**Which of the crystals that contain carbon reaches a chosen Young's modulus**

Using SevenNet-l3i5+D3(BJ) in SevenNet, we calculate the Young's modulus of 9 crystals that contain carbon one after the other until one reaches 192 GPa within 8 GPa. Earlier calculations give the volume per atom of each candidate, as the following table lists.

```
candidate  structure  volume per atom (Å³)
HfSiC2        P6_3mc                 13.27
SiC         wurtzite                 10.28
ZnCdC2O6         R32                 10.64
HfSiC2           R3m                 13.05
SiCO4         C222_1                 10.37
SiC           P6_3mc                 10.27
CSO              R3m                 21.03
Al2CO          F-43m                 11.43
ZrSi4C5          R3m                 11.40
```

The choice of the next candidate follows a trend seen in earlier results for crystals that contain carbon: a larger volume per atom mostly comes with a lower Young's modulus. We take SiCO4 first and obtain a Young's modulus of 125 GPa. This result is too low, so we turn to a crystal with a smaller volume per atom: SiC (P6_3mc), whose volume per atom is 10.27 Å³. It gives 315 GPa. The value lies above the target. We therefore choose SiC (wurtzite), with a larger volume per atom of 10.28 Å³, and obtain 311 GPa. This search does not reach its target of 192 GPa. After three runs, the results and the guiding rule confine the volume per atom of the wanted crystal to values between 10.28 Å³ and 10.37 Å³, a range that no untried candidate occupies. The value nearest to it is 125 GPa, obtained for SiCO4.